Calculations with GPAW 26.7.0 at the PBEsol level were carried out candidate by candidate to find which of 10 films with (100) faces has an ionisation energy of 5.456 eV within 0.200 eV. The geometries were taken from earlier relaxations performed with PBE. For each candidate, the table below gives the band gap obtained in earlier calculations.

```
candidate	crystal structure	film	band gap (eV)
ZrHfTi2O8(100)	I-4m2	10.2 Å	2.849
Na2ZnSnSb2(100)	–	9 Å, Sn at the surface	0.240
Ga4InP5(100)	Imm2	7.9 Å	1.266
GaIn2As3(100)	Imm2	8.5 Å	0.927
Na2MgZnSb2(100)	–	9 Å, Mg at the surface	0.310
Ga2InAsP2(100)	Imm2	4.0 Å	1.763
TiO2(100)	P4_2/mnm	13.9 Å	2.184
LiNO2(100)	Imm2	9.9 Å	2.574
Sc2GeTe4(100)	I-4m2	8.9 Å	0.663
ZnSO4(100)	I-4	10.0 Å	4.274
```

Among films with (100) faces, a larger band gap has mostly gone with a higher ionisation energy in earlier results, and the choice of candidates is guided by this. The search starts with ZnSO4(100), which yields an ionisation energy of 8.067 eV. As the result is too high, TiO2(100) was taken next because of its smaller band gap, 2.184 eV, and it gives 7.605 eV. With the result above the target, we turned to Na2MgZnSb2(100), whose band gap of 0.310 eV is smaller, and found 3.513 eV. A linear estimate from the last two results places the target near a band gap of 1.200 eV. The closest remaining candidate is Ga4InP5(100), with 1.266 eV. It gives 5.388 eV. Since this lies within the tolerance, this crystal is the one that was looked for, and four runs were needed in all.